## Tuning the density of Sc6FeSb2 (P-62m) through the share of Sc replaced by Hf

This search seeks the share of Sc replaced by Hf for which the density of Sc6FeSb2 (P-62m) equals 6.22 g/cm³ within 0.40 g/cm³. All runs are PBEsol calculations in Quantum ESPRESSO. Only the settings 0, 16.7, 66.7, 83.3 and 100 % are available for calculation.

The search starts at 100 %, which gives 12.68 g/cm³.

A value that is too high at the end of the range leaves only one direction open. This was the case for the first run. The next run used 83.3 %. The calculation gave 11.33 g/cm³.

A straight line through the last two runs reaches the target at about 20 %. The nearest available setting is 16.7 %, which gives 6.25 g/cm³.

This result matches the target of 6.22 g/cm³ within the tolerance. The search ends here, after three runs.

All runs described above are collected in the following table in chronological order.

| share replaced (%) | density (g/cm³) |
|---|---|
| 100 | 12.68 |
| 83.3 | 11.33 |
| 16.7 | 6.25 |